At what strain along [100] under uniaxial stress would the uniaxial stress of Si5Sn3 (Cmm2) reach 1.051 GPa, within 0.200 GPa? Calculations with LDA in CP2K 2026.2 were used to find out. Only a fixed set of settings was available for the simulations: -2, -1, +1 and +2 %.

The first run, at +2 %, gave 2.138 GPa. The value so far was too high. Since more stretching needs more tensile stress, the next run used −1 %, which gave −1.189 GPa. A linear estimate from the last two runs put the target near +1.0 %, so the run was made at +1 %, the closest setting available. It gave 1.088 GPa. The value was within the tolerance of the target, which ended the search after three runs.